This section looks for the pressure that gives SnSe2 (CdI2 type) a density of 6.48 g/cm³, within 0.07 g/cm³. All runs use PBE+D3(BJ) in the unnamed code. Calculations are available only at -1, 0, 0.3, 0.7, 1.5, 3, 5, 7.5 and 10 GPa.

The search starts at 0 GPa. The result is 5.99 g/cm³. A result that is too low calls for a change of setting. The change is chosen because pressure raises the density. 0.3 GPa is taken next. It yields 6.05 g/cm³. The last two runs define a straight line. It meets the target at about 2.45 GPa. The next run is at 3 GPa, the nearest available setting, and gives 6.46 g/cm³. The result matches the target of 6.48 g/cm³ within the tolerance. No further run is needed.

All runs are collected in the following table. They appear in the order in which they were carried out.

```
pressure (GPa),density (g/cm³)
0,5.99
0.3,6.05
3,6.46
```